At which share of Pt replaced by Pd does the mean nearest-neighbour distance of AgAu2Pt3 (Amm2) reach 2.7857 Å? A deviation of 0.0010 Å is allowed. The runs use PBEsol in the unnamed code. The settings at which a calculation may be performed are restricted to 0, 33.3, 66.7 and 100 %.

The search begins at 66.7 %. There the value is 2.7795 Å. This is too low. One run does not show which way to go. So the second run is at 0 %. It gives 2.7673 Å. The last step went the wrong way. So the next run is on the other side, at 100 %. It gives 2.7864 Å. The target is met within the tolerance. That ends the search after three runs.